We are looking for a band gap of 4.3 eV, within 0.3 eV, among 14 crystals that contain lithium. The band gap is calculated for one crystal at a time, with PBE+D3(BJ) in CP2K. The atomic positions and cell shapes were taken from a relaxation with PBEsol.

The candidates and their known mean atomic mass are as follows.

| candidate | structure | mean atomic mass (u) |
|---|---|---|
| NaLiB2F8 | Amm2 | 17.0 |
| RbLiF2 | C2/c | 32.6 |
| Li4H3Cl | Pm-3m | 8.3 |
| Li4Ag2PbBi | R3m | 82.5 |
| Na2LiS3 | Amm2 | 24.8 |
| LiAgSb2F12 | R-3m | 36.6 |
| BaNaCa5LiN2 | Amm2 | 39.6 |
| NaCa6LiN2 | P-6m2 | 29.8 |
| Li2Si2O5 | I4_1/a | 16.7 |
| Li3Sb | P6_3/mmc | 35.6 |
| Li2Mg2PN | R3m | 17.9 |
| Li4HCl3 | Pm-3m | 16.9 |
| Ba2NaCa4LiN2 | Amm2 | 49.3 |
| LiMg7 | P-6m2 | 22.1 |

To choose the next candidate, we use a trend from earlier results for crystals that contain lithium: where the mean atomic mass is higher, the band gap is mostly smaller. The first candidate is Na2LiS3. Its band gap comes out as 0.5 eV. Being below the target, the result points to a lower mean atomic mass. For Li2Si2O5 (mean atomic mass 16.7 u), the calculation gave 4.3 eV. That matches the target of 4.3 eV, so the search ends with this crystal.